I looked for a change in volume per atom of -0.69 %, within 0.10 %, among 11 point defects in crystals that contain sulfur. Each candidate was calculated in turn, using rVV10 in the unnamed plane-wave code.

Below is what earlier calculations give for the distance to the site's neighbours of each candidate.

| candidate | crystal structure | defect | mean distance to neighbours (Å) |
|---|---|---|---|
| NbSn2Se3S3 | P3m1 | Te-doped, cell of 36 atoms | 2.877 |
| Bi2S2O | P4/nmm | 12.5% Sb | 2.253 |
| Bi4Sb2Te8S | C2/m | Mg-doped, cell of 30 atoms | 2.955 |
| WMoTe2S2 | P3m1 | In-doped, cell of 24 atoms | 2.798 |
| Pt5Se8S2 | Cm | Cr-doped, cell of 30 atoms | 2.530 |
| Ta2W2Te3Se2S3 | P3m1 | 12.5% Bi | 2.963 |
| HfWTe2S2 | P3m1 | Sb-doped, cell of 24 atoms | 2.836 |
| W2Se3S | P3m1 | P-doped, cell of 24 atoms | 2.446 |
| Sn2SeS | Pmn2_1 | 25% Al | 2.427 |
| W3MoS8 | P-6m2 | As-doped, cell of 36 atoms | 2.575 |
| Zn2In2S5 | R3m | P-doped, cell of 36 atoms | 2.282 |

The choice follows a trend seen for point defects in crystals that contain sulfur: where the distance to the site's neighbours is larger, the change in volume per atom is mostly larger too.

First up was In-doped WMoTe2S2. The result was 2.96 %. The value was too high, so the next candidate needed a smaller distance to the site's neighbours. P-doped Zn2In2S5 has 2.282 Å. Its result was 0.08 %. That is too high, so I picked a crystal with a smaller distance to the site's neighbours: Bi2S2O with 12.5% Sb, at 2.253 Å. It gave -0.75 %. That matches -0.69 % within the tolerance. This is the one. It took three runs.